**Reaching a target mean nearest-neighbour distance in GaIn4Sb3As2 (Cm) by varying the biaxial strain in the (100) plane**

At which biaxial strain in the (100) plane does the mean nearest-neighbour distance of GaIn4Sb3As2 (Cm) come to 2.6343 Å, within 0.0010 Å? This is determined here by calculations with PBEsol, carried out in VASP 6.6.1. Runs can be performed at -0.75, 0, +0.75 and +1.5 %, and at no settings in between.

The search begins at 0 %, with a result of 2.6261 Å. At this point the result is too low. It is known that stretching a crystal usually moves its atoms apart. This points the search toward +1.5 %, where the value is 2.6414 Å. From the last two runs, a linear estimate puts the target at about +0.80 %. The closest setting available is +0.75 %, and there the result is 2.6337 Å. That value is close enough to the target of 2.6343 Å, and no further runs are needed.